Selection of a crystal from crystals of space group I4/mmm by its elastic constant C13

An elastic constant C13 of 114 GPa, with a tolerance of 3 GPa, is to be found among 12 crystals of space group I4/mmm. Each candidate is calculated separately with PET-OMat-S in UPET.

The following table lists the previously calculated volume per atom of each candidate.

| candidate | volume per atom (Å³) |
|---|---|
| TiAgGe | 17.12 |
| GdHf2Ge2 | 21.79 |
| ThAl8Fe4 | 15.00 |
| Y2In3N5 | 13.79 |
| TaGa3 | 16.03 |
| Ta2WC3 | 10.98 |
| LaMn4In8 | 19.31 |
| V8Pt | 13.61 |
| Al2Co | 12.95 |
| Al4Co2AgRu | 13.17 |
| Al2Ni | 13.34 |
| Co2Ag | 13.26 |

Previous results on crystals of space group I4/mmm were used as a guide. For these, a larger volume per atom has mostly been accompanied by a lower elastic constant C13.

1. GdHf2Ge2 was calculated first and gives 71 GPa.
2. As the result is below the target, TiAgGe was chosen next for its smaller volume per atom (17.12 Å³). This gives 68 GPa.
3. With TiAgGe, the value moved away from the target, which the rule of thumb did not predict. Volume per atom therefore does not account for everything, and more candidates are tried. To bring the result up, Co2Ag was tried, having a smaller volume per atom of 13.26 Å³. It gives 111 GPa.

The search therefore stops here, since this is the crystal that was sought.